# How to search crystals that contain chlorine for a target minimum direct gap

Here we search among 10 crystals that contain chlorine for a minimum direct gap of 6.812 eV. A result within 0.300 eV counts as a match. We calculate the candidates one after another with G0W0@PBEsol in VASP 6.6.1. These calculations did not relax the structures themselves. The structures had already been relaxed with PBE.

Before we start, it helps to look at the known mean atomic mass of each candidate, listed below.

\begin{tabular}{lr}
\hline
candidate & mean atomic mass (u) \\
\hline
Cs2SnCl6 (Fm-3m) & 66.4 \\
Rb5ICl4 (P4/mmm) & 69.6 \\
CsClO4 (F-43m) & 38.7 \\
LaClO (P4/nmm) & 63.5 \\
Na3LiCl4 (P-43m) & 27.2 \\
YClO (P4/nmm) & 46.8 \\
CuCl (zinc blende) & 49.5 \\
LiCl (rock salt) & 21.2 \\
RbSnCl3 (cubic perovskite) & 62.1 \\
CuCl (wurtzite) & 49.5 \\
\hline
\end{tabular}

When we choose among the candidates, a pattern from earlier results helps. In crystals that contain chlorine, those with a higher mean atomic mass mostly have a smaller minimum direct gap.

Our first choice is Na3LiCl4, and the calculation gives 7.963 eV. To bring the value down, a crystal with a higher mean atomic mass is needed. CsClO4, with a mean atomic mass of 38.7 u, gives 8.632 eV. The result for CsClO4 does not follow the rule of thumb and moves away from the target. So we should not rely on the mean atomic mass alone. The search continues. Since the value exceeds the target, the next candidate should have a higher mean atomic mass. The calculation for CuCl (wurtzite), whose mean atomic mass is 49.5 u, gives 1.469 eV. Joining the last two results with a straight line points to a mean atomic mass near 41.4 u. We choose YClO, whose mean atomic mass of 46.8 u is closest, and get 6.859 eV. We can stop here: this crystal meets the target of 6.812 eV.